# Tuning the band gap of Cs5Br2Cl3 (Cmmm) by strain along [010] under uniaxial stress

For Cs5Br2Cl3 (Cmmm), the question was at which strain along [010] under uniaxial stress its band gap would equal 4.62 eV, to within 0.01 eV. Runs with PBEsol in VASP were made to answer it. Runs could be performed only at -1, 0, +1 and +2 %.

The first run, at 0 %, gave 4.69 eV. Too high a value had been obtained, and with only one run the direction was unclear. At -1 %, the second run gave 4.72 eV. A straight line through the last two runs reached the target at about +2.3 %. The nearest available setting was +2 %, which gave 4.62 eV. That value was close enough to 4.62 eV, and no further runs were made. In total the search took three runs.